## Selection among crystals that contain sulfur of a crystal with a prescribed formation energy

The aim is to identify, among 10 crystals that contain sulfur, one with a formation energy of −0.2794 eV/atom within 0.0600 eV/atom. The candidates are calculated one after the other with PBE in GPAW 26.7.0. The mean atomic mass of each candidate is already known and is listed in the table below.

\begin{tabular}{lr}
\hline
candidate & mean atomic mass (u) \\
\hline
Sn2SeS (P4/mmm) & 87.11 \\
BaSr7Zn4S12 (Pm) & 58.20 \\
Y4Sb2S3 (P-6m2) & 77.26 \\
Mg3Sn2PbSe3S3 (Cm) & 70.89 \\
NaAg3Ge2S6 (P1) & 57.02 \\
KRe2S6 (Fd-3m) & 67.10 \\
Pb2Te2SeS (C2/m) & 130.11 \\
Y4S5O (Cm) & 53.19 \\
AgGaS2 (I-42d) & 60.43 \\
Ta3Fe3S8 (R-3m) & 69.06 \\
\hline
\end{tabular}

The selection makes use of the observation, from earlier results for crystals that contain sulfur, that a higher mean atomic mass is mostly accompanied by a higher formation energy.

The search begins with Mg3Sn2PbSe3S3, and its formation energy is found to be −0.8431 eV/atom. Since the value falls short of the target, a candidate with a higher mean atomic mass is chosen, namely Sn2SeS (87.11 u). The calculation yields −0.4071 eV/atom. The value is too low. The next candidate is therefore Pb2Te2SeS, whose mean atomic mass is higher, at 130.11 u, and for which −0.0376 eV/atom is obtained. For a target of −0.2794 eV/atom, the results and the rule of the search point to a mean atomic mass between 87.11 u and 130.11 u. None of the candidates not yet computed has a mean atomic mass in this range, and the search was therefore concluded after three runs. The closest result was that of Sn2SeS, at −0.4071 eV/atom.